Searching crystals that contain tungsten for a target minimum direct gap

Search over 12 crystals that contain tungsten. Target minimum direct gap: 1.181 eV within 0.040 eV. Each candidate is a separate rev-vdW-DF2 calculation in CP2K.

Earlier calculations give the formation energy for every candidate. These values are listed here.

```
candidate           formation energy (eV/atom)
W2Mo2Te3Se5 (P3m1)                      −0.367
W2Mo2Te7Se (P3m1)                       −0.129
WMoTe2Se2 (P-6m2)                       −0.328
WMo3Te6Se2 (Cm)                         −0.266
WMo3S8 (Pmm2)                           −1.051
WSeS (R3m)                              −0.766
W4Se5S3 (P3m1)                          −0.706
W2Mo2Te5Se3 (P3m1)                      −0.223
WMoSe3S (P2_1/m)                        −0.711
W2SeS3 (Cm)                             −0.922
W3Se2S4 (Cm)                            −0.851
W2Mo2SeS7 (Pm)                          −0.978
```

Among crystals that contain tungsten, a higher formation energy mostly goes with a smaller minimum direct gap. This is known from earlier results. The search uses it to pick candidates. The first candidate is W4Se5S3. Its minimum direct gap comes out as 1.125 eV. Too low. So the next pick has a lower formation energy. WSeS (R3m), with −0.766 eV/atom, gives 1.743 eV. Drawing a straight line through the last two results gives a formation energy of about −0.711 eV/atom. WMoSe3S, at −0.711 eV/atom, is the nearest candidate left. Its result is 1.260 eV. End of search. The formation energy of the wanted crystal should be between −0.711 eV/atom and −0.706 eV/atom. That estimate rests on the results and on the search rule. No untried candidate falls in this range. The closest result came from W4Se5S3: 1.125 eV. Total: three runs.